Search of crystals that contain oxygen for a set value of band gap

Which of 12 crystals that contain oxygen has a band gap of 0.75 eV, within 0.10 eV? To answer this, the band gap is calculated for one candidate at a time with revTPSS in VASP 6.6.1.

Previous calculations give the formation energy for each of the candidates. These values are set out in the table that follows.

| candidate | structure | formation energy (eV/atom) |
|---|---|---|
| BaSn2PbO6 | Amm2 | -1.8636 |
| PbAs2O6 | P-31m | -1.3026 |
| TiSi2SnO8 | Pmmm | -2.3572 |
| Ba2CaMoO6 | Fm-3m | -2.7153 |
| Ag3SbO4 | P-43n | -0.4701 |
| LaScAl2O6 | P-3m1 | -3.1229 |
| LiBiO3 | R-3c | -1.2045 |
| Sr2ScNbO6 | I4/m | -3.0950 |
| Rb3NbO8 | I-42m | -1.3520 |
| BaZr2PbO6 | Amm2 | -2.9314 |
| Hf2SiSnO8 | I-4m2 | -2.7526 |
| LaYAl2O6 | P-3m1 | -3.1753 |

In earlier results for crystals that contain oxygen, a smaller band gap was mostly found where the formation energy was higher. This relation, limited to crystals that contain oxygen, is used to select candidates.

The first candidate is PbAs2O6, with a band gap of 2.28 eV. This is too high, so the next candidate has a higher formation energy: Ag3SbO4, with -0.4701 eV/atom. It gives 0.00 eV. The result is below the target, which points to a crystal with a lower formation energy. LiBiO3, whose formation energy is -1.2045 eV/atom, gives 0.72 eV. This crystal matches the target within the tolerance and is the one sought.